Question: at which pressure does the mean nearest-neighbour distance of Ni3PdSi3Ge (Pm) come to 2.3134 Å, within 0.0030 Å? I answer it with PBE calculations in VASP 6.6.1. I have no settings other than 0, 4, 8, 12 and 16 GPa to work with.

First run, at 0 GPa: 2.3443 Å. Current result: too high. Because pressure usually brings the atoms closer together, the next setting is 4 GPa. It gives 2.3282 Å. The last two points, joined by a straight line, put the target near 7.7 GPa. Closest available: 8 GPa. It gives 2.3138 Å. This is close enough to 2.3134 Å. The search ends after three runs.